The question is which of 15 films that contain aluminium has a surface energy of 2.5 J/m², within 0.1 J/m². The surface energy is calculated for one candidate at a time with PET-OMAD-S+D3(BJ) in UPET 0.3.1.

For each candidate, the table below lists the mean nearest-neighbour distance from earlier calculations.

```
candidate          crystal structure    film  mean nearest-neighbour distance (Å)
AlGaInP3(11-20)                 P3m1   4.0 Å                                2.329
Al4SbAsP2(010)                    Cm   4.1 Å                                2.359
Al4InP5(11-20)                   R3m   5.9 Å                                2.347
AlGeP(11-20)                    P3m1   7.8 Å                                2.347
Al6SbAs3P2(10-10)               P31m  18.1 Å                                2.392
AlAgSeS(010)                      Cc  12.2 Å                                2.328
AlBN2(11-20)                    P3m1  10.0 Å                                1.595
AlP(10-10)                  wurtzite  10.0 Å                                2.310
InAlN2(010)                   Pna2_1  10.0 Å                                1.913
YScAlN3(11-20)                  P3m1   4.8 Å                                2.056
Al2GaP3(11-20)                  P3m1   5.8 Å                                2.323
GaAlSb2(11-20)                   R3m  10.9 Å                                2.619
GaAlN2(100)                   Pmn2_1   9.5 Å                                1.856
Al4SbAs3(010)                     Cm   8.3 Å                                2.455
Al3As2P(11-20)                  P3m1   4.0 Å                                2.355
```

For films that contain aluminium, earlier results suggest that a larger mean nearest-neighbour distance mostly goes with a lower surface energy, and the choice of candidates follows this.

Starting with Al4InP5(11-20), the surface energy is 1.2 J/m². Since the value is too low, a smaller mean nearest-neighbour distance is needed. InAlN2(010) has 1.913 Å and gives 2.3 J/m². A linear estimate from the last two results gives a mean nearest-neighbour distance of about 1.834 Å. The closest remaining candidate is GaAlN2(100) (1.856 Å). Its result is 2.5 J/m². The search is complete after three runs, since this crystal is the one that was looked for.